We determine the biaxial strain in the (0001) plane at which the volume per atom of CaLiGaAs2 (P3m1) reaches 20.30 Å³, within 0.07 Å³, using PBEsol calculations in VASP. Calculations are available only at -3.6, -2.4, -1.2 and 0 %.

A first run at 0 % returns 20.85 Å³. It is known that stretching a crystal usually gives it more volume. As the result was too high, the search moved to -2.4 % and obtained 20.13 Å³. The target falls between the values at -2.4 % and 0 %. A run at the intermediate setting -1.2 % gives 20.49 Å³. Between -2.4 % and -1.2 %, two adjacent settings, the result passes through 20.30 Å³ without either run falling within the tolerance. The search thus ends without a match. The nearest result, 20.13 Å³, belongs to -2.4 %, and interpolation places the target at about -1.8 %.